**ScGa2In3N6 (C2/m): finding the strain along [001] under uniaxial stress that gives a target minimum direct gap**

This section finds the strain along [001] under uniaxial stress that gives ScGa2In3N6 (C2/m) a minimum direct gap of 1.461 eV, within 0.010 eV. All runs used PBEsol as implemented in VASP. Only 0, +1, +2 and +3 % are available as settings for the runs.

At 0 %, the result is 1.540 eV. Since the first run used an extreme setting and came out too high, the search could only continue in one direction. +1 % was next and gave 1.468 eV. This lies within the tolerance, which ends the search after two runs.